The maximum zone-centre phonon frequency without LO shift of crystals of two elements and the search for a target value

Which of 10 crystals of two elements has a maximum zone-centre phonon frequency without LO shift of 651 cm⁻¹, within 20 cm⁻¹? The maximum zone-centre phonon frequency without LO shift is calculated with r2SCAN in VASP 6.6.1, one candidate at a time. From earlier calculations, the volume per atom of every candidate is already known.

| candidate | structure | volume per atom (Å³) |
|---|---|---|
| Mn2B | I4/mcm | 8.6 |
| VB2 | P6/mmm | 7.8 |
| AlSb | rock salt | 23.5 |
| MnFe | WC type | 10.1 |
| ZrC | rock salt | 13.1 |
| TaNi2 | I4/mmm | 12.9 |
| NiSe | P4_2/mmc | 18.5 |
| SiS2 | I-42d | 22.3 |
| In2Ag | antifluorite | 24.2 |
| Nb2N | CdI2 type | 13.7 |

Within crystals of two elements, volume per atom and maximum zone-centre phonon frequency without LO shift mostly move in opposite directions in earlier results, with a larger volume per atom giving a lower maximum zone-centre phonon frequency without LO shift. This guides which candidate comes next.

1. Calculated first, SiS2 gives a maximum zone-centre phonon frequency without LO shift of 546 cm⁻¹.
2. Too low, so the search moves to a smaller volume per atom. NiSe, at 18.5 Å³, gives 314 cm⁻¹.
3. With NiSe, the result moves away from the target despite its volume per atom. The rule of thumb is only a guide, and the search continues. Since the value is too low, MnFe follows, with its smaller volume per atom of 10.1 Å³. The result is 253 cm⁻¹.
4. The result for MnFe moved away from the target, against the rule of thumb, so volume per atom is not all that counts. The search goes on. Since the value is too low, VB2 follows, with its smaller volume per atom of 7.8 Å³. The result is 939 cm⁻¹.
5. A linear estimate puts the target near a volume per atom of 8.8 Å³, so Mn2B, the nearest remaining at 8.6 Å³, comes next. The result is 638 cm⁻¹.

Its result matches the target of 651 cm⁻¹ within the tolerance, and the search stops after five runs.